Which of 8 films with (110) faces attains an electron affinity of 3.49 eV, within a tolerance of 0.10 eV? Candidates are calculated in turn, at the HSE06@PBE level in GPAW 26.7.0. The calculations start from structures that had been relaxed with PBE.

Earlier calculations give the band gap of each candidate, as listed in the table below.

| candidate | crystal structure | film | band gap (eV) |
|---|---|---|---|
| LiZnN(110) | half-Heusler | 5.2 Å | 1.536 |
| In3SbAs2(110) | – | 13 Å, Sb at the surface | 0.690 |
| CsKF2(110) | P4/mmm | 8.8 Å | 6.225 |
| SnC(110) | zinc blende | 7.2 Å, H-capped | 2.864 |
| MgTe(110) | zinc blende | 11.5 Å | 3.206 |
| CaHF(110) | half-Heusler | 9.7 Å | 4.866 |
| CsAu(110) | CsCl type | 6.2 Å | 2.069 |
| TaAlO4(110) | C2/m | 10.9 Å | 5.671 |

Among films with (110) faces, a larger band gap has generally gone together with a smaller electron affinity in earlier results. The search makes use of this.

The first candidate is CsKF2(110), whose electron affinity comes out at 0.69 eV.

This is too low, so a crystal with a smaller band gap is taken next: LiZnN(110), whose band gap is 1.536 eV. It gives 3.50 eV.

This is the crystal that was sought, and the search ends after two runs.